Goal: find the pressure that gives WMoO6 (Imma) a lattice parameter b of 7.4484 Å, to within 0.0020 Å. Each run is an r2SCAN calculation in VASP 6.6.1. Calculations exist for 0, 1.5, 3 and 4.5 GPa and for no other settings.

At 0 GPa, the first run gives 7.4871 Å. Because pressure usually shortens the lattice parameters, a result that is too high calls for a move toward 3 GPa. That run gives 7.4614 Å. The linear estimate is about 4.5 GPa. We use 4.5 GPa, the nearest setting, and obtain 7.4479 Å. That matches 7.4484 Å within the tolerance, and the search is done.